The target is a formation energy of -3.59 eV/atom ± 0.10 eV/atom. Among 11 crystals of space group Immm, candidates are calculated one by one using r2SCAN (VASP). For each candidate, the mean nearest-neighbour distance is available from earlier calculations and is given in the table below.

<table>
<tr><th>candidate</th><th>mean nearest-neighbour distance (Å)</th></tr>
<tr><td>NbW3Si8</td><td>2.6221</td></tr>
<tr><td>Ba2PdO3</td><td>2.2576</td></tr>
<tr><td>Ba3Al2Si2</td><td>2.9705</td></tr>
<tr><td>TaNb2P3</td><td>2.4892</td></tr>
<tr><td>Hf2TiO6</td><td>2.1199</td></tr>
<tr><td>BiSbTe3</td><td>3.0892</td></tr>
<tr><td>GaIn2S3</td><td>2.7137</td></tr>
<tr><td>Hf2TeN2</td><td>2.2957</td></tr>
<tr><td>VPd2</td><td>2.6834</td></tr>
<tr><td>ZrSi3O8</td><td>1.8058</td></tr>
<tr><td>TiW3Si8</td><td>2.6061</td></tr>
</table>

For crystals of space group Immm, a higher formation energy is mostly found together with a larger mean nearest-neighbour distance, according to earlier results. Candidates are chosen accordingly.

Starting with Ba3Al2Si2, the formation energy is -0.46 eV/atom. Since the result is too high, the next candidate has a smaller mean nearest-neighbour distance. Hf2TiO6, with 2.1199 Å, gives -3.57 eV/atom. This crystal meets the criterion. The search ends after two runs.